Which biaxial strain in the (010) plane brings the band gap of YScSi2O7 (C2) to 7.167 eV? We accept results within 0.020 eV. Each run is done with VASP at the G0W0@PBEsol level. The geometries come from an earlier relaxation with PBEsol. Runs are only possible at 0, +1, +2 and +3 %.

We start at 0 %. The result is 7.470 eV. Run one sat at the edge of the available settings. The value it gave was too high. So the search can only move one way from here. Next up is +2 %, which gives 7.171 eV. That is within the tolerance of the target. The search ends here.